# Screening crystals that contain aluminium for a target shear modulus

Target: a shear modulus of 28 GPa within 2 GPa, among 11 crystals that contain aluminium. Each candidate is calculated in turn with SevenNet-l3i5 in SevenNet.

Earlier calculations give the following values of formation energy for the candidates:

| candidate | structure | formation energy (eV/atom) |
|---|---|---|
| AlGa6As5P2 | Cm | -0.3932 |
| Zn6Al3GaO12 | Cm | -1.9479 |
| Al2Ni2Cu3Ag | Pmm2 | -0.2108 |
| Al2In3Sb3As2 | Imm2 | -0.1950 |
| NbAlO4 | P2_1 | -2.6233 |
| AlTlSeS | R3m | -0.7498 |
| TaMnAlIr | F-43m | -0.6453 |
| Al2CoRh | P4/mmm | -0.8636 |
| Al4CoNi2Pt | I4/mmm | -0.7153 |
| Zr3Al3Ag2Pd | P-62m | -0.4766 |
| Al3BiO6 | Pm | -2.3967 |

Earlier results for crystals that contain aluminium show that a higher formation energy mostly goes with a lower shear modulus. This guides the choice among the candidates.

First candidate: Al4CoNi2Pt, giving 35 GPa.

Too high. Next is Zr3Al3Ag2Pd, whose formation energy is higher at -0.4766 eV/atom, giving 28 GPa.

The result is within the tolerance, and this crystal is the one sought.